Among 13 films that contain germanium, the aim is one with an ionisation energy of 4.296 eV, give or take 0.090 eV. The ionisation energy is calculated with PBEsol in GPAW 26.7.0 for one candidate after another. Previous calculations supply the band gap for all of the candidates, collected here.

```
candidate         crystal structure              film  band gap (eV)
GePbSeS(100)                 Pmn2_1             4.0 Å           1.10
SiGe(0001)                    P-6m2  12.9 Å, H-capped           0.61
SiGe2(101)                 I4_1/amd  11.6 Å, H-capped           0.90
Si3Ge(100)                     Fmm2  11.7 Å, H-capped           0.73
K3AuGe4(100)                   Pmmn             6.6 Å           0.80
Ge3SnTe2Se2(010)                 Cm             8.2 Å           0.57
SnGeSiC(11-20)                  R3m             3.7 Å           0.83
Sc2GeS4(100)                  I-4m2             5.2 Å           0.95
Ge2TeS(010)                      Cm            10.0 Å           0.54
GeSn(11-20)                wurtzite   6.5 Å, H-capped           1.69
GeTe(001)                 rock salt             6.4 Å           0.40
Na3AlGeSe(010)                 Ima2            20.6 Å           0.44
Si5Ge(100)                     Imm2   3.9 Å, H-capped           1.99
```

Earlier results for films that contain germanium show that those with a larger band gap mostly have a higher ionisation energy as well, which helps guide the choice.

The search starts with SiGe2(101), which gives 4.416 eV. Above the target, then. Next in line is SnGeSiC(11-20), chosen for its smaller band gap of 0.83 eV, and it gives 4.950 eV. That result for SnGeSiC(11-20) does not fit the rule of thumb, showing that more than band gap is at play. More candidates remain to be tried. Since the value is above the target, Na3AlGeSe(010) follows, its band gap of 0.44 eV being smaller. It returns 2.626 eV. A straight line through the last two results puts the target at a band gap of about 0.72 eV. Of the candidates left, Si3Ge(100) comes nearest (0.73 eV), and it gives 4.503 eV. Joining the last two results with a straight line points to a band gap of roughly 0.70 eV. That makes SiGe(0001), with 0.61 eV, the next choice. It returns 4.351 eV. That matches the target of 4.296 eV, so this crystal is the one sought.